The task is to find the share of Ni replaced by Pd that brings the lattice parameter b of Ni3Sn4 (C2/m) to 5.29 Å, within 0.02 Å. Each run is a calculation with r2SCAN in the unnamed code. Runs are possible at 0, 33.3, 66.7, 83.3 and 100 %, and at no other setting.

We begin at 100 %. The result is 5.53 Å.
The value from the first run is too high. That run used the outermost setting, so nothing lies further in that direction. We therefore turn to 66.7 %, and obtain 5.40 Å.
On a linear estimate, the target lies at about 39 %. The nearest setting we can use is 33.3 %. There the value is 5.29 Å.
The result is close enough to 5.29 Å. The search is complete after three runs.

For reference, the runs are listed below in the order in which they were made.

\begin{tabular}{lr}
\hline
share replaced (\%) & b (Å) \\
\hline
100 & 5.53 \\
66.7 & 5.40 \\
33.3 & 5.29 \\
\hline
\end{tabular}